This section finds the biaxial strain in the (001) plane that gives NiF2 (rutile) a volume per atom of 11.18 Å³, within 0.03 Å³. All runs used PBE+U as implemented in SIESTA. Only -2.4, -1.2, 0, +1.2 and +2.4 % are available as settings for the runs.

A first calculation at 0 % yields 11.45 Å³.

The current result is too high. Because stretching a crystal usually gives it more volume, the search moved to −2.4 %, which gave 11.16 Å³. The search ends at −2.4 %, which gives 11.16 Å³. This took two runs.